We run tblite 0.8.0 with GFN1-xTB at several values of the pressure until the maximum zone-centre phonon frequency without LO shift of Si3Sn (P3m1) lies within 2.00 cm⁻¹ of 453.62 cm⁻¹. The setup permits runs at 0, 1, 2 and 3 GPa. No intermediate or further settings enter the calculation.

Starting at 1 GPa, we find 458.27 cm⁻¹. This is too high, and one run does not show which way to go, so we make a second run at 3 GPa. It gives 475.78 cm⁻¹. A linear estimate from the last two runs places the target near 0.5 GPa. We run at 0 GPa, the closest setting available, and obtain 448.39 cm⁻¹. Neither 0 GPa nor 1 GPa gives a result within the tolerance, although the target of 453.62 cm⁻¹ lies between them and no setting exists in between. The closer of the two is 1 GPa with 458.27 cm⁻¹. Drawing a straight line between both results, we estimate 0.5 GPa.